## Finding the strain along [001] under uniaxial stress that gives WMo (Cmmm) a chosen density

The aim is to find the strain along [001] under uniaxial stress at which the density of WMo (Cmmm) reaches 14.403 g/cm³, within 0.004 g/cm³. Calculations with PBE in SIESTA 5.4.2 answer this. Runs could be carried out at 0, +0.5, +1 and +1.5 % and at no other setting.

The first run, at 0 %, gives 14.495 g/cm³. It is known that stretching a crystal usually lowers its density. With the current value too high, this fixes the side on which the next setting lies. The run at +0.5 % gave 14.469 g/cm³. Drawing a straight line through the last two points places the target near +1.77 %. At +1.5 %, the nearest setting, the result is 14.405 g/cm³. This value is within the tolerance. The search ends after three runs.

For reference, the following table gathers the runs in their original order.

| strain (%) | density (g/cm³) |
|---|---|
| 0 | 14.495 |
| 0.5 | 14.469 |
| 1.5 | 14.405 |